We want to find the volume per atom at which GaN (rock salt) has a pressure of 9.3 GPa, give or take 0.2 GPa. To find it, we run BLYP calculations in VASP 6.6.1. The available settings are limited to 7.91, 9.714, 9.735, 9.923 and 10.32 Å³.

Our first try is at 9.735 Å³, which gives 8.9 GPa. Our current value is too low, and a smaller volume means a higher pressure. The search therefore moves to 9.714 Å³, which gives 9.3 GPa. The result falls within the tolerance, so the search is finished after two runs.